Searching zirconium-doped crystals that contain oxygen for a given change in volume per atom

Among 11 zirconium-doped crystals that contain oxygen, I looked for one with a change in volume per atom of 1.1 %, within 0.1 %, calculating one at a time with PBEsol in the unnamed code. Here is the distance to the site's neighbours for each candidate, taken from earlier calculations:

```
candidate  crystal structure                      defect  mean distance to neighbours (Å)
SrTiO3                I4/mcm  Zr-doped, cell of 40 atoms                            2.582
MgTa2O6             P4_2/mnm  Zr-doped, cell of 36 atoms                            2.078
GaIn3O6                   R3  Zr-doped, cell of 40 atoms                            2.120
TaNbO5                  P2/m  Zr-doped, cell of 28 atoms                            2.077
Sr3Ti2O7              I4/mmm  Zr-doped, cell of 48 atoms                            2.041
LaTiO3                  Pnma  Zr-doped, cell of 40 atoms                            2.074
LuTa2InO8                 P2  Zr-doped, cell of 48 atoms                            2.119
In2Si2O7                C2/m  Zr-doped, cell of 44 atoms                            2.105
KNbO3                   Amm2  Zr-doped, cell of 40 atoms                            2.087
PbTiO3                  P4mm  Zr-doped, cell of 40 atoms                            2.258
V2Mn2O7                 C2/m  Zr-doped, cell of 33 atoms                            1.970
```

Earlier results for zirconium-doped crystals that contain oxygen show that those with a larger distance to the site's neighbours mostly have a smaller change in volume per atom, so I used that to guide the choice. I started with Zr-doped GaIn3O6, which gave 0.9 %. Since the result was too low, I moved to a crystal with a smaller distance to the site's neighbours, Zr-doped KNbO3 (2.087 Å), and got 1.3 %. To bring the value down, I chose Zr-doped LuTa2InO8, with a larger distance to the site's neighbours of 2.119 Å, and it gave -0.2 %. The value was below the target. Going to a smaller distance to the site's neighbours meant Zr-doped In2Si2O7, at 2.105 Å, which gave 1.1 %. That matches the target of 1.1 %, so the search among the crystals ended here after four runs.